Finding a crystal with a given elastic constant C11 among crystals that contain lutetium

Which of 10 crystals that contain lutetium has an elastic constant C11 of 80.9 GPa, within 10.0 GPa? We calculate the elastic constant C11 one candidate at a time with PBEsol in VASP 6.6.1.

Earlier calculations give the volume per atom of each candidate, listed below.

\begin{tabular}{lrr}
\hline
candidate & structure & volume per atom (Å³) \\
\hline
LuIn2Si & P4/mmm & 20.988 \\
RbLuS2 & R-3m & 25.321 \\
LuTlSe2 & R-3m & 26.828 \\
LuGa2InO6 & P-3m1 & 11.644 \\
LuIr & CsCl type & 18.225 \\
LaLuO3 & P3m1 & 14.102 \\
LaLuAl2O6 & Fm-3m & 10.274 \\
LuScAlInO6 & R3 & 11.467 \\
LuGa2BiO6 & P4/mmm & 11.098 \\
LuZnSn & half-Heusler & 22.159 \\
\hline
\end{tabular}

Among crystals that contain lutetium, a larger volume per atom has mostly gone with a lower elastic constant C11 in earlier results, and the search uses this as a guide.

For LuGa2BiO6, the first candidate, the result is 335.9 GPa. With the result too high, we turn to RbLuS2, which has a larger volume per atom (25.321 Å³). Result: 94.5 GPa. A straight line through the last two results puts the target at a volume per atom of about 26.122 Å³. Of the candidates left, LuTlSe2 comes nearest with 26.828 Å³, and it gives 82.6 GPa. Here the search ends, since this is the crystal that was looked for.